For Cs2AlGaS4 (C2), the question is which biaxial strain in the (001) plane brings the band gap to 3.01 eV within 0.01 eV. Calculations with LDA in ABINIT were used to find out. The geometries come from an earlier relaxation with r2SCAN. In practice, runs were possible at the following settings and no others: -2.4, -1.2, 0, +1.2 and +2.4 %.

I started at +1.2 %, which gives 2.88 eV. The value is below the target, but with only one result the direction is unclear, so I tried -1.2 % next, which gives 2.97 eV.

A straight line through the last two runs reaches the target at about -2.3 %. The nearest available setting is -2.4 %, which gives 3.01 eV. This is within the tolerance, so the search ended here.